Using PBEsol in Quantum ESPRESSO, we searched for the share of Se replaced by Te giving a band gap of 1.68 eV for CaSe (rock salt), to within 0.03 eV. Only the settings 0, 25, 50, 75 and 100 % were accessible to the calculations.

At 100 %, the first result was 1.31 eV. Because the first run, at an extreme setting, already gave a value that was too low, the search could only move in one direction. 75 % came next and gave 1.42 eV.

A linear estimate from the last two runs put the target near 16 %, so we ran at 25 %, the closest setting available. It gave 1.69 eV. It was within the tolerance, so the search stopped there.

The runs described above are summarised below in chronological order.

```
share replaced (%)	band gap (eV)
100	1.31
75	1.42
25	1.69
```